The question was which of these 11 crystals that contain zinc has a band gap of 0.5 eV, give or take 0.1 eV. I ran the candidates one by one with r2SCAN in VASP. The structures were relaxed with PBE before these calculations.

The mean atomic mass is already known for every candidate. Here it is:

```
candidate,mean atomic mass (u)
MgZnSn2O6 (Pmc2_1),42.3
ZnPbS2 (R3m),84.2
HgZnTe2 (P3m1),130.3
ZnO (rock salt),40.7
MgZnO2 (P-4m2),30.4
ZnCO3 (R-3c),25.1
Zn5Cd3O8 (Pm),49.5
ZnCd2HgSe2S2 (Pm),89.1
ZnBi3N (Pm-3m),141.3
CaZn3Se4 (Amm2),69.0
La2ZnAu (P4/mmm),135.0
```

Earlier results for crystals that contain zinc show that those with a higher mean atomic mass mostly have a smaller band gap. I used that to pick the next candidate. The first candidate was MgZnSn2O6. Its band gap came out at 2.0 eV. Too high. Next was ZnCd2HgSe2S2, with a higher mean atomic mass of 89.1 u. The result was 0.5 eV. That matches 0.5 eV within the tolerance. This is the one. It took two runs.